### Finding a wanted minimum direct gap among crystals of space group P3m1

The task is to find which of 13 crystals of space group P3m1 has a minimum direct gap of 0.821 eV, within 0.100 eV. The minimum direct gap is calculated for one candidate at a time, with revTPSS in VASP. All structures had first been relaxed with PBEsol.

The mean atomic mass needs no calculation here. The known values are listed below.

```
candidate,mean atomic mass (u)
In3AsP2,80.22
GaAlSb2,85.06
MgCdTe2,97.98
AlIn2AsP2,65.58
NaPTeSe,65.13
AlB2PN2,17.93
ZnS,48.72
Ti3GeO8,28.69
SiGe3,61.49
MgZn2SeS2,49.69
Si3CO8,18.69
Sc3GaIn2N6,43.19
AlGaInAs3,72.72
```

Among crystals of space group P3m1, a higher mean atomic mass mostly goes with a smaller minimum direct gap. Earlier results show this. The choice of candidate follows from it.

1. AlB2PN2 is calculated first. Its minimum direct gap is 1.175 eV.
2. This lies above the target. The search moves to a higher mean atomic mass. The candidate is Ti3GeO8 (28.69 u), and it gives 3.660 eV.
3. For Ti3GeO8, the value went the wrong way. The rule of thumb failed here. The mean atomic mass alone does not decide. The search continues. A crystal with a higher mean atomic mass was required, since the result was too high. For AlGaInAs3, with 72.72 u, the calculation yielded 0.334 eV.
4. Linear estimate: the target lies at a mean atomic mass of about 66.27 u. Among those left, AlIn2AsP2 is closest, with 65.58 u. It gives 0.834 eV.

The target is met by AlIn2AsP2, with 0.834 eV. In all, four runs were made.